Goal: find the share of Ti replaced by Zr at which TiOs (CsCl type) has a mean nearest-neighbour distance of 2.73 Å, give or take 0.01 Å. Method: PBEsol in ABINIT 10.8.3. Calculations were possible at 0, 33.3, 66.7 and 100 %, and at no other settings.

The first calculation, at 0 %, gives 2.65 Å. First run: an extreme setting, and the value is too low. There is nothing further out in that direction, so the search moves the other way. 33.3 % gives 2.66 Å. Good direction, too small a step. At 66.7 % the result is 2.73 Å. Good enough. The search ends here, after three runs in total.